Searching crystals that contain aluminium for a target shear modulus

Which of 14 crystals that contain aluminium has a shear modulus of 18.3 GPa, within 3.0 GPa? We calculate the shear modulus one candidate at a time with SevenNet-0 in SevenNet.

Here is the formation energy of each candidate, as found in earlier calculations.

```
candidate   structure  formation energy (eV/atom)
AlCuPd2          Pmmm                       -0.55
AlInO3           Imma                       -2.22
YSc2AlO6          R-3                       -3.33
Al2CuAg            Cm                       -0.12
Zr4AlGaC2       P-6m2                       -0.72
Al4Ni3Ru       P4/mmm                       -0.71
Zr6Al2CO         C2/m                       -0.90
Al2GaAsP2          Cm                       -0.53
ScAl3Ga2N6       C2/m                       -0.98
AlAuTe2           R3m                       -0.30
Al5InAs6         Pmm2                       -0.45
AlIn3BP5           Cm                       -0.18
Hf4AlGaC2       P-6m2                       -0.75
AlNi        CsCl type                       -0.67
```

For crystals that contain aluminium, earlier results suggest a simple guide: a higher formation energy usually comes with a lower shear modulus.

1. For AlNi, the first candidate, we obtain 35.3 GPa.
2. That is too high, so the next candidate should have a higher formation energy: AlIn3BP5, with -0.18 eV/atom. It gives 26.0 GPa.
3. Since the result is above the target, we pick a crystal with a higher formation energy, namely Al2CuAg (-0.12 eV/atom). It gives 18.0 GPa.

That lies close enough to 18.3 GPa, so this is the crystal the search was meant to find.